Finding the share of Sn replaced by Si that gives GeSn (zinc blende) a target volume per atom

Calculations with PBE in VASP are used to find the share of Sn replaced by Si at which GeSn (zinc blende) has a volume per atom of 21.66 Å³, within 0.40 Å³. The set of permitted settings is limited to 0, 25, 50, 75 and 100 %.

At 0 %, the first run yields 29.99 Å³. With the first run at an end of the range and its value too high, only one direction is left to explore. The workflow continues with 25 %: 27.73 Å³. A straight line through the last two runs reaches the target at about 92 %. The nearest available setting is 100 %, which gives 21.91 Å³. The target is met at 100 %, with 21.91 Å³. This took three runs.